Calculations with LDA in SIESTA serve to establish the biaxial strain in the (0001) plane at which TiWSe3S (P3m1) attains a volume per atom of 19.902 Å³, within 0.060 Å³. The available runs are restricted to the settings 0, +1, +2 and +3 %.

The search starts at 0 %, where the result is 19.410 Å³. As the current value is too low and stretching a crystal usually gives it more volume, the search moves to +1 %. The result there is 19.705 Å³. A straight line through the last two runs reaches the target at about +1.7 %. The nearest available setting is +2 %, which gives 20.012 Å³. No available setting reproduces the target of 19.902 Å³ within the tolerance. It lies between the results for the neighbouring settings +1 % and +2 %, of which +2 % is closer, with 20.012 Å³. Linear interpolation between the two gives about +1.6 %.

All calculations are collected in the following table, in order of execution.

<table>
<tr><th>strain (%)</th><th>volume per atom (Å³)</th></tr>
<tr><td>0</td><td>19.410</td></tr>
<tr><td>1</td><td>19.705</td></tr>
<tr><td>2</td><td>20.012</td></tr>
</table>